To find a bulk modulus of 53.23 GPa within 2.00 GPa among 15 crystals of space group I-42m, the candidates are calculated one by one with PBEsol in VASP 6.6.1.

Earlier calculations provide the mean nearest-neighbour distance for all candidates. These values are collected below.

```
candidate   mean nearest-neighbour distance (Å)
MgAl2Se4                                  2.437
Na2CdSnTe4                                2.958
TiAg4S4                                   2.398
Zn4TeSe2S                                 2.397
ScGaCu2S4                                 2.304
Rb2ScInSe4                                2.800
Ga4AsP3                                   2.365
Sc2CuAgS4                                 2.351
Al2CuAgS4                                 2.302
NbCu3S4                                   2.270
Mg2AlCuS4                                 2.315
In4SbAs3                                  2.661
InAgHg2Te4                                2.772
KLi2AsO4                                  1.915
NaAlCd2Te4                                2.718
```

Among crystals of space group I-42m, a larger mean nearest-neighbour distance mostly goes with a smaller value of bulk modulus, according to earlier results. The search makes use of this.

Starting with ScGaCu2S4, the bulk modulus is found to be 83.75 GPa. The result lies above the target. The search therefore moves to NaAlCd2Te4, whose mean nearest-neighbour distance is larger at 2.718 Å, and obtains 33.57 GPa. A straight line through the last two results places the target at a mean nearest-neighbour distance of about 2.556 Å. Of the remaining candidates, In4SbAs3 comes closest with 2.661 Å, and it gives 51.91 GPa. This crystal matches the target 53.23 GPa, so the search stops here after three runs.